This search looks for the pressure that gives AlB3N4 (Imm2) a volume per atom of 9.60 Å³, to within 0.02 Å³. Each run is a PBE+D3(BJ) calculation in Quantum ESPRESSO 7.5. Runs can be made at 0, 0.5, 1 and 1.5 GPa only.

A first calculation at 0 GPa yields 9.88 Å³. The result so far was too high. Since pressure lowers the volume per atom, the next run used 1 GPa. It gave 9.59 Å³. This is close enough to the target. The search took two runs in all. Interpolation between the runs gives exactly 9.60 Å³ at about 0.966 GPa.